# Among films that contain oxygen: which crystal has the electron affinity we need

The task: among 15 films that contain oxygen, find one whose electron affinity is 2.74 eV, within 0.10 eV. We run PW91 in SIESTA for one crystal at a time. The crystal structures were relaxed beforehand with a different method, PBE.

Here is the band gap of each candidate, as found in earlier calculations.

| candidate | crystal structure | film | band gap (eV) |
|---|---|---|---|
| Mg5ZnO6(100) | C2/m | 9.0 Å | 1.69 |
| AlInCdO4(11-20) | R3m | 6.7 Å | 1.24 |
| Li3Al2GaO6(10-10) | P31m | 9.3 Å | 1.96 |
| NbBO4(110) | I4_1/amd | 8.9 Å | 2.54 |
| Ta2O5(010) | Pmmn | 19.7 Å | 0.95 |
| ZnWO4(001) | P2/c | 7.5 Å | 2.70 |
| ZnBeO2(11-20) | P3m1 | 5.9 Å | 2.71 |
| Ga2O3(100) | C2/m | 6.1 Å | 1.95 |
| ZnP2O6(001) | C2/c | 7.1 Å | 2.06 |
| GeSnO4(010) | Cmmm | 6.6 Å | 1.16 |
| LiAlO2(001) | P4_12_12 | 9.4 Å | 3.80 |
| Lu2Si2O7(110) | C2/m | 5.3 Å | 3.60 |
| LaAlO3(100) | I4/mcm | 8.1 Å | 3.76 |
| CsClO3(100) | Pmn2_1 | 6.6 Å | 5.59 |
| Ti2N2O(010) | Cmc2_1 | 12.1 Å | 1.94 |

Earlier results for films that contain oxygen link the two properties the opposite way: a larger band gap mostly comes with a smaller electron affinity. This holds for films that contain oxygen, and we use it to guide the choice.

Our first calculation is for ZnWO4(001). It gives 4.68 eV. We are above the target. So we look for a larger band gap. LiAlO2(001), at 3.80 eV, gives 2.59 eV. From the last two results, a straight line points to a band gap of roughly 3.72 eV. We take LaAlO3(100), with 3.76 eV, as the closest. It gives 2.34 eV. The rule of thumb fails for LaAlO3(100). Its result is further from the target. Other things matter besides the band gap. We go on. We are below the target. So we look for a smaller band gap. Lu2Si2O7(110), at 3.60 eV, gives 2.68 eV. That is close enough to 2.74 eV. This crystal is the one we wanted.